# Finding the biaxial strain in the (100) plane that gives ZrO2 (Pca2_1) a chosen mean nearest-neighbour distance

The target is a mean nearest-neighbour distance of 2.102 Å for ZrO2 (Pca2_1), within 0.002 Å, and the variable to adjust is the biaxial strain in the (100) plane. Each run was a calculation with PET-OMat-S in UPET 0.3.1. Only a fixed set of settings was available for the calculations, namely -1, 0, +1 and +2 %, so the answer has to be one of these.

The first run, at 0 %, gives 2.081 Å.

It is known that stretching a crystal usually moves its atoms apart. As the result up to this point was too low, this pointed towards +2 %, which gave 2.102 Å.

This lies close enough to the target of 2.102 Å, and the search was therefore stopped after two runs.